### Search among crystals that contain palladium for a target maximum atomic spin moment

Among 11 crystals that contain palladium, a maximum atomic spin moment of 1.842 μB, within 0.100 μB, is sought. Each candidate is calculated in turn with PBEsol in the unnamed code. The density of states near the Fermi level of each candidate, known from earlier calculations, is listed below.

| candidate | structure | DOS within 0.2 eV of the Fermi level (states/eV per atom) |
|---|---|---|
| Co8PdRu | P2/m | 1.2 |
| CeHgPd | P-62m | 2.6 |
| Fe3CoNiPd | Cm | 0.8 |
| Ni3Pd | Cmmm | 1.6 |
| Ni5Pd3 | Pm | 2.0 |
| VPd3 | I4/mmm | 0.8 |
| CoNi6Pd | P4/mmm | 1.4 |
| CrPd3Rh5 | Imm2 | 1.1 |
| CoPd | WC type | 1.0 |
| MnPdSb | half-Heusler | 0.3 |
| Fe5Ni2Pd2Pt | P4mm | 0.7 |

The choice is guided by earlier results for crystals that contain palladium: a higher density of states near the Fermi level usually comes with a smaller maximum atomic spin moment. Ni5Pd3 is calculated first and gives 0.791 μB. The value falls short of the target, so the next candidate has a lower density of states near the Fermi level. Co8PdRu, at 1.2 states/eV per atom, gives 1.775 μB. This meets the target within the tolerance, so the search ends here with this crystal.